The task is to find the strain along [010] under uniaxial stress that brings the band gap of HfSiGe2N4O2 (P1) to 2.731 eV within 0.010 eV. To this end, calculations were performed with PBE in VASP. The runs are restricted to -1, 0, +1 and +2 %, and no other settings are available.

The initial run was made at +1 % and produced 2.801 eV. As the value is too high and the direction of the dependence is not yet known, a second run followed at 0 %, with the result 2.867 eV.

A straight line through the last two runs reaches the target at about +2.1 %. The nearest available setting is +2 %, which gave 2.734 eV. The tolerance is met, and the search is accordingly closed.